This search looks for a crystal with a minimum direct gap of 3.119 eV, within 0.100 eV, among 13 crystals of space group P3m1. The minimum direct gap is calculated with PBE in Quantum ESPRESSO 7.5, one candidate at a time. Each candidate has a formation energy from earlier calculations. These values are collected in the following table.

| candidate | formation energy (eV/atom) |
|---|---|
| Zn3TeSeS | -0.608 |
| Zn8Te3Se4S | -0.584 |
| CaLiLaHf3O9 | -3.223 |
| Al4GaInSb6 | -0.151 |
| Al3SbP2 | -0.405 |
| GeSiC2 | 0.072 |
| Al2CS | -0.474 |
| La2LuYO6 | -3.415 |
| BaSrSnPbO6 | -1.752 |
| RbNaGeF6 | -2.722 |
| RbAgGeF6 | -2.309 |
| ZnBeSe2 | -0.699 |
| K2NaNb3O9 | -2.504 |

For crystals of space group P3m1, earlier results show a trend. Where the formation energy is higher, the minimum direct gap is mostly smaller. The choice of candidates follows this trend.

The first calculation is for Zn8Te3Se4S. The minimum direct gap is 0.312 eV. This result is too low. The next candidate therefore has a lower formation energy. It is RbNaGeF6, with a formation energy of -2.722 eV/atom. Its result is 5.710 eV. A linear estimate from the last two results points to a formation energy of about -1.696 eV/atom. The closest remaining candidate is BaSrSnPbO6, with -1.752 eV/atom. Its result is 1.664 eV. The linear estimate through the last two points is a formation energy of about -2.101 eV/atom. No remaining candidate matches it exactly. RbAgGeF6 is nearest, at -2.309 eV/atom, and gives 3.027 eV. The target of 3.119 eV is met by this crystal. The search stops after four runs.